# Selecting one of the crystals of space group R3m that contain arsenic by its formation energy

The question was which of 11 crystals of space group R3m that contain arsenic had a formation energy of -0.43 eV/atom, within 0.01 eV/atom. The formation energy was calculated with PBE in Quantum ESPRESSO, one candidate at a time.

The table below lists the mean atomic mass of the candidates, which was known before the search began.

```
candidate	mean atomic mass (u)
Al3In2As3P2	59.7
InBSbAs	80.6
Al5As2P2N	36.1
AlIn3Sb2As2	95.6
Al7Sb3As4	61.0
In2SbAs	106.6
Al3GaAs3P	50.8
Al2In3Sb2As3	86.7
GaIn7Sb7As	112.5
AlInAsN	57.7
Ga5SbAs2P2	68.2
```

In choosing among the candidates, use was made of earlier results for crystals of space group R3m that contain arsenic: those with a higher mean atomic mass had mostly shown a higher formation energy.

The first crystal calculated was InBSbAs. Its formation energy came out at 0.22 eV/atom. The result exceeded the target, and a candidate with a lower mean atomic mass was chosen, Al5As2P2N at 36.1 u. This gave -0.49 eV/atom. Since the result was too low, the search moved to Al3GaAs3P, a crystal with a higher mean atomic mass of 50.8 u. Its value was -0.47 eV/atom. This was too low, so a crystal with a higher mean atomic mass was taken next: AlInAsN, whose mean atomic mass was 57.7 u. It gave -0.35 eV/atom. The search ended without a match. Taken together with the rule that had guided it, the results indicated that the desired crystal would have its mean atomic mass between 50.8 u and 57.7 u, yet none of the candidates still untried fell within that range. The nearest value obtained was that of Al3GaAs3P, at -0.47 eV/atom.